Among 14 crystals that contain mercury, we look for a longitudinal speed of sound of 3.14 km/s, within 0.05 km/s. Calculations with PET-OMAD-S in UPET test the candidates one after another.

Known beforehand is the mean atomic mass of each candidate:

```
candidate,structure,mean atomic mass (u)
HgS,zinc blende,116.3
BaHgO2,R-3m,92.5
AlIn3Hg2Se8,C2,100.3
HgZnTe2,P3m1,130.3
Cd3HgS4,P-4m2,83.3
Cu2HgSiS4,I-42m,60.5
ZnCdHg10Te12,P1,154.8
Mg3Cd5Hg2Se8S2,Pm,86.6
Zn3HgTeSe2S,Pm,89.3
CdHgS2,P-4m2,94.3
CdHgP4,F222,72.8
HgSnTeS,Pmm2,119.7
ZnHgS2,R3m,82.5
ZnCd4HgTe6,Pm,123.4
```

For crystals that contain mercury, earlier results help. When the mean atomic mass is higher, the longitudinal speed of sound is mostly lower. The choice follows this trend.

1. For ZnHgS2, the first candidate, the calculation gives 3.93 km/s.
2. That is too high. So a crystal with a higher mean atomic mass comes next: HgS, whose mean atomic mass is 116.3 u. It gives 3.17 km/s.

It meets the tolerance. This crystal is the answer, found after two runs.